Using SIESTA with AM05, we look for the pressure at which the lattice parameter a of AlCoO3 (R-3) comes to 4.782 Å, to within 0.002 Å. At settings other than 0, 3, 6 and 9 GPa, no runs can be done.

At 0 GPa, the first run gives 4.801 Å. So far the result is too high. Because pressure usually shortens the lattice parameters, the search turns to 6 GPa. The run there gives 4.767 Å. A straight line through the last two runs reaches the target at about 3.4 GPa. The nearest available setting, 3 GPa, gives 4.783 Å. The target of 4.782 Å is met within the tolerance, and the search is complete after three runs.